### Screening of crystals of three elements for a target maximum zone-centre phonon frequency without LO shift

It was to be determined which of 12 crystals of three elements has a maximum zone-centre phonon frequency without LO shift of 601.96 cm⁻¹ within 20.00 cm⁻¹. Candidates were calculated one after the other using SIESTA 5.4.2 at the PBE+D3(BJ) level. From earlier calculations, the following values of volume per atom are available for the candidates.

```
candidate          volume per atom (Å³)
Ga2InAs3 (I-4m2)                 25.094
MgGeN2 (R3m)                     12.267
Si3PbC4 (Pmm2)                   12.077
ZnSn3O4 (Pmm2)                   17.610
InCuO2 (P6_3/mmc)                14.041
LaAlO3 (R-3c)                    10.959
Cd4SeS3 (P3m1)                   25.652
GaAlAs2 (P3m1)                   23.169
Mg3ZnO4 (Pm-3m)                   9.576
MgCdCl4 (C2/m)                   23.455
MgZn6O7 (Imm2)                   12.137
ZnCdO2 (Pmc2_1)                  14.194
```

Earlier results for crystals of three elements show that those with a larger volume per atom mostly have a lower maximum zone-centre phonon frequency without LO shift. This is used to guide the choice of candidates.

ZnSn3O4 was calculated first, yielding a maximum zone-centre phonon frequency without LO shift of 517.10 cm⁻¹. Since the last result was too low, a candidate with a smaller volume per atom was taken. For ZnCdO2 (14.194 Å³), 541.87 cm⁻¹ was obtained. A result below the target was obtained, so MgZn6O7 was selected, having a smaller volume per atom of 12.137 Å³. The calculation gave 597.74 cm⁻¹. This crystal meets the tolerance and is recorded as the result of the search, which required three runs.